## A prescribed density for ZnSiN2 (Pna2_1) and the biaxial strain in the (010) plane required to reach it

The aim is to find the biaxial strain in the (010) plane that brings the density of ZnSiN2 (Pna2_1) to 4.869 g/cm³, within 0.010 g/cm³. This is done by a sequence of calculations with PET-MAD-S 1.6 in UPET. The settings open to calculation are restricted to -2, -1, 0, +1 and +2 %.

The first run, at 0 %, gives 4.906 g/cm³.

The value obtained so far is too high. Since stretching a crystal usually lowers its density, the next run is made at +2 %, which gives 4.775 g/cm³.

A straight line through the last two runs reaches the target at about +0.6 %. The nearest available setting is +1 %, which gives 4.840 g/cm³.

No setting meets the tolerance. The settings 0 % and +1 % are neighbours, and their results enclose the target of 4.869 g/cm³ without either coming close enough. Of the two, +1 % comes closest, giving 4.840 g/cm³. Interpolating linearly between them, the target would be reached at about +0.6 %.

All runs described in the preceding paragraphs are collected in the following table, in the order in which they were performed.

```
strain (%)  density (g/cm³)
0                     4.906
2                     4.775
1                     4.840
```